Finding the pressure at which NaLiAs2F12 (R-3m) reaches a target volume per atom

This search varies the pressure for NaLiAs2F12 (R-3m) until its volume per atom comes within 0.1 Å³ of 14.8 Å³. Each run uses PBE in VASP. Runs are possible only at 0, 1.5, 3, 4.5 and 6 GPa.

At 0 GPa, the first result is 15.5 Å³. The current result is too high. It is known that pressure lowers the volume per atom. This points to 1.5 GPa, which gives 14.8 Å³. The result is close enough to the target of 14.8 Å³. The search stops here.